# Setting the lattice parameter c of Al2Cu9Ru (P-3m1) by varying the pressure

At which pressure does the lattice parameter c of Al2Cu9Ru (P-3m1) reach 9.853 Å, within 0.009 Å? Calculations with PBEsol in VASP answer this. Runs can only be done at 0, 2.5, 5, 7.5 and 10 GPa. Nothing in between is available.

Starting at 0 GPa, the calculation returns 9.993 Å.
We know that pressure usually shortens the lattice parameters. With the value so far too high, the next setting to try is 5 GPa. It gives 9.900 Å.
Joining the last two results by a straight line gives about 7.5 GPa for the target. At 7.5 GPa, the nearest setting, the result is 9.858 Å.
This meets the tolerance, which ends the search after three runs.

The table lists all runs described above, in the order in which they were made.

```
pressure (GPa)  c (Å)
0               9.993
5               9.900
7.5             9.858
```